The aim was to find the shear strain ε_xy at which SrTiO3 (cubic perovskite) attained a minimum direct gap of 2.14 eV within 0.01 eV. Calculations were performed with LDA in the unnamed code. Only the settings 0, +0.33, +0.67, +1, +1.33, +1.67 and +2 % were available for the calculations.

A first calculation was performed at 0 % and yielded 2.17 eV. With the first result too high at an end of the available range, all remaining candidates lay on a single side. +0.33 % was tried next and gave 2.14 eV. The target of 2.14 eV was thus met within the tolerance, and no further runs were made.